**Which strain along [11-20] under uniaxial stress gives the target volume per atom for TiMnIn2O6 (P-6m2)**

Using VASP 6.6.1 with LDA, I looked for the strain along [11-20] under uniaxial stress at which the volume per atom of TiMnIn2O6 (P-6m2) came to 11.308 Å³, allowing a deviation of 0.006 Å³. Runs were possible at -3, -2, -1 and 0 % and at no other settings.

My first run was at -1 %. It gave 11.323 Å³. Since stretching a crystal usually gives it more volume and the current value was too high, the next run went to -2 %. That run gave 11.291 Å³. Neither -2 % nor -1 % gave a result within the tolerance, although these two neighbouring settings straddled 11.308 Å³. Interpolating linearly between them gave about -1.5 %. Of the two, -1 % came closest with 11.323 Å³.